Finding the biaxial strain in the (0001) plane at which AlGa3O6 (R3) reaches a target mean nearest-neighbour distance

Calculations with LDA in SIESTA are used to determine the biaxial strain in the (0001) plane at which the mean nearest-neighbour distance of AlGa3O6 (R3) equals 1.8781 Å, within a tolerance of 0.0020 Å. Runs are available at -1.5, 0, +1.5 and +3 % and at no other settings.

The first run, at 0 %, gives 1.8938 Å. The value obtained so far is too high. Since stretching a crystal usually moves its atoms apart, the next run uses -1.5 %, which gives 1.8783 Å. With this value the target of 1.8781 Å is met within the tolerance, and the search is finished.